At what biaxial strain in the (001) plane does NiPd2PtGe4 (Pm) reach a volume per atom of 15.423 Å³, to within 0.030 Å³? Calculations with PBE in VASP answer this. The runs are restricted to -4.5, -3, -1.5 and 0 %. No other settings can be used.

A first calculation at 0 % yields 15.973 Å³. The value so far is too high. Since stretching a crystal usually gives it more volume, the next run moves to -3 %, which gives 15.585 Å³. A linear estimate from the last two runs gives about -4.3 %. The nearest setting we can use is -4.5 %, and it yields 15.425 Å³. That is close enough to the target of 15.423 Å³, and the search stops after three runs.